**Search among crystals of space group Pm that contain germanium for a given minimum optical phonon frequency**

The task is to find, among 9 crystals of space group Pm that contain germanium, one whose minimum optical phonon frequency is 130 cm⁻¹ within 3 cm⁻¹. Calculations use PET-MAD-S 1.6 in UPET, one crystal at a time. For each candidate, the bulk modulus from earlier calculations is as follows.

| candidate | bulk modulus (GPa) |
|---|---|
| V2W2Si5Ge3 | 177.89 |
| ZrSi3Ge4 | 84.96 |
| Pd2Pt2Si3Ge | 154.51 |
| TaNb3Si3Ge | 166.39 |
| Si6Ge3Sn7 | 56.24 |
| TaSi5Ge4C2 | 101.19 |
| Si3Ge4Pb | 65.37 |
| Zr4GeBi7 | 75.75 |
| Zr3TaSi3Ge | 143.48 |

The choice is guided by earlier results for crystals of space group Pm that contain germanium: where the bulk modulus is higher, the minimum optical phonon frequency is mostly higher as well.

The search starts with TaSi5Ge4C2, which gives 64 cm⁻¹. Too low, so next is V2W2Si5Ge3, with its higher bulk modulus (177.89 GPa). It comes out at 130 cm⁻¹. This crystal is the one looked for, found after two runs.